**Tuning the minimum optical phonon frequency of GeTe (R3m) by biaxial strain in the (0001) plane**

I need the biaxial strain in the (0001) plane at which GeTe (R3m) has a minimum optical phonon frequency of 61 cm⁻¹, with a tolerance of 1 cm⁻¹. To find it I ran PBE calculations in GPAW at several settings. Runs are available only at 0, +0.75, +1.5 and +2.25 %.

My first setting was 0 %, which gives 89 cm⁻¹. The first run was at the end of the setting range, and its value was too high. With only one direction left, I moved to +0.75 %, which gave 81 cm⁻¹.

A straight line through the last two runs reaches the target at about +2.62 %. The nearest available setting is +2.25 %, which gives 61 cm⁻¹. This value is acceptable, and I stopped the search.

The table below lists every run described above, in the order I made them.

```
strain (%),min. optical phonon at Γ (cm⁻¹)
0,89
0.75,81
2.25,61
```